### Search over biaxial strain in the (010) plane for a chosen density of AlGaPN (Cm)

The question was at which biaxial strain in the (010) plane the density of AlGaPN (Cm) would be 4.09 g/cm³, with a tolerance of 0.01 g/cm³. It was answered by runs with PBEsol in VASP 6.6.1. At no setting other than -3, -2, -1 and 0 % was a run possible.

A first calculation at 0 % yielded 3.93 g/cm³. -1 % was tried next and gave 3.98 g/cm³. It had been chosen because the value was too low and because stretching a crystal usually lowers its density.

The straight line through the two most recent results crossed the target near -3.2 %. At -3 %, the nearest available setting, the result was 4.09 g/cm³. This met the tolerance, and the search stopped after three runs.